Aim: find the biaxial strain in the (10-10) plane at which Ba2LaTaO6 (R-3) has an in-plane stress of -3.06 GPa, within 0.50 GPa. Method: r2SCAN, run in the unnamed plane-wave code. The available settings are -2.4, -1.2, +1.2 and +2.4 %, and no others.

At +2.4 %, the first calculation gives 3.64 GPa.

The value so far is too high. Since more stretching needs more tensile stress, the next setting is -1.2 %, on the side this points to. It gives -1.96 GPa.

A straight line through the last two runs reaches the target at about -1.9 %. The nearest available setting, -2.4 %, gives -4.49 GPa.

The results for -2.4 % and -1.2 % lie on either side of -3.06 GPa. These are adjacent settings, so there is nothing left to try, and neither is within the tolerance. Of the two, -1.2 % comes closer with -1.96 GPa. Interpolating linearly gives about -1.7 % for the target.